Search over pressure for NaYS2 (R-3m). Goal: Young's modulus = 89.14 GPa within 0.50 GPa. Runs: PBEsol, VASP 6.6.1. Runs are available only at 0, 0.5, 1 and 2 GPa.

At 0 GPa: 78.56 GPa.

Result of the first run is below the target. That run already sat at the limit of the range, so the search can only move one way. 0.5 GPa gives 81.31 GPa.

From a linear fit to the last two runs, target near 1.92 GPa. Closest setting 2 GPa gives 89.40 GPa.

The result is close enough to 89.14 GPa. Search ends.